Calculations with PET-OMAD-S in UPET are used to find, among 9 crystals that contain phosphorus, a crystal whose density equals 5.8 g/cm³ to within 0.2 g/cm³. Only one candidate is calculated at a time.

The mean atomic mass of each candidate is already known and is listed in the following table.

```
candidate,mean atomic mass (u)
TaNb2P3 (P-6m2),77
La4P3Te (Pm-3m),97
B4BiAsP2 (Pmm2),49
In7As5P2 (R3m),89
Al7As3P4 (R3m),38
GaInSbP (Ima2),84
Al4GaSbP4 (Cm),42
KZnP (P6_3/mmc),45
SrHg2AsP (P4mm),119
```

For crystals that contain phosphorus, a higher mean atomic mass has been found in earlier results to go mostly with a higher density, and the selection was guided accordingly.

Starting with Al4GaSbP4, a value of 3.2 g/cm³ is obtained.

A crystal with a higher mean atomic mass is required because the result lies below the target. GaInSbP, with a mean atomic mass of 84 u, is calculated next and gives 5.2 g/cm³.

From a linear estimate, a mean atomic mass of about 97 u is expected to give the target. The calculation is therefore performed for La4P3Te (97 u), the closest remaining candidate, giving 5.7 g/cm³.

This crystal is thus the one sought, and no further candidates were calculated. In total, three runs were made.